At which pressure does the lattice parameter a of TiSiSn2O8 (P3m1) reach 5.8003 Å, within 0.0040 Å? Calculations with PET-MAD-S 1.6+D3(BJ) in UPET 0.3.1 are used to find out. Runs can be performed at 0, 1, 2, 3 and 4 GPa and at no other settings.

At 0 GPa, the starting point, the result is 5.8582 Å. The current result is too high, and pressure usually shortens the lattice parameters. This points to 2 GPa as the next setting. The run there gives 5.8198 Å.

The last two runs, joined by a straight line, meet the target near 3.0 GPa. Of the available settings, 3 GPa is closest. It gives 5.8017 Å. The search ends here, after three runs. The result is within the tolerance.